InN (zinc blende): finding the share of In replaced by Sc that gives the wanted volume per atom

This entry records a search over share of In replaced by Sc for InN (zinc blende). The target is a volume per atom of 15.535 Å³, within 0.050 Å³, and each run is an SCAN+rVV10 calculation in VASP. The available runs cover 0, 25, 50, 75 and 100 % and nothing in between.

My first calculation is at 25 %. It gives 15.191 Å³. Since the result is too low and one point gives no direction, I add a run at 0 %. It gives 15.515 Å³. This result meets the target within the tolerance, and two runs were enough.